The task is to find, among 12 crystals of space group F-43m that contain palladium, a crystal whose maximum zone-centre phonon frequency without LO shift is 244 cm⁻¹ within 9 cm⁻¹. Each candidate is calculated in turn with MACE-MPA-0, using MACE. The table below lists the mean atomic mass of every candidate, known beforehand.

| candidate | mean atomic mass (u) |
|---|---|
| MnInAgPd | 96.01 |
| InAgPdRe | 128.83 |
| InCuAgPd | 98.16 |
| ScInPdPt | 115.32 |
| YZnAlPd | 71.92 |
| TaPd5 | 118.84 |
| Li2GaPd | 47.51 |
| Li2AlPd | 36.82 |
| NiPdRh4S8 | 59.52 |
| Li2InPd | 58.78 |
| InAgAuPd | 131.52 |
| ScZnAlPd | 60.93 |

Guide for the search: in earlier results for crystals of space group F-43m that contain palladium, a higher mean atomic mass mostly came with a lower maximum zone-centre phonon frequency without LO shift.

The calculation for YZnAlPd, the first candidate, gives 209 cm⁻¹. Below the target: the next choice is NiPdRh4S8, with a lower mean atomic mass of 59.52 u, giving 330 cm⁻¹. Linear estimate for the mean atomic mass: about 68.33 u. The nearest remaining candidate, ScZnAlPd at 60.93 u, gives 244 cm⁻¹. Its value matches the target of 244 cm⁻¹ within the tolerance, so this is the crystal we were looking for.